In this exercise I search 11 crystals of space group R-3m that contain oxygen for a band gap of 0.738 eV, within 0.100 eV, calculating one candidate at a time with PBEsol in VASP.

The table below lists the formation energy of each candidate, taken from earlier calculations.

```
candidate,formation energy (eV/atom)
ScSb5O12,-1.6622
K2Ni3SbO8,-1.0246
LuAl2CNO,-1.6297
Ba2HfNbO6,-3.2522
MgRe4O8,-1.4197
AlInCu2O4,-1.5725
Pd3Bi2O2,-0.2670
SrCaO2,-2.9241
Ca3As2O8,-2.3295
Zn2AlIn3O8,-1.8338
TiSnO4,-2.2061
```

For crystals of space group R-3m that contain oxygen, a higher formation energy has mostly gone with a smaller band gap in earlier results, and this guides my choice.

I begin the search with SrCaO2 and obtain 3.242 eV. The result is above the target. I therefore choose AlInCu2O4, with a higher formation energy of -1.5725 eV/atom, and get 0.676 eV. This is the crystal I was after, which ends the search.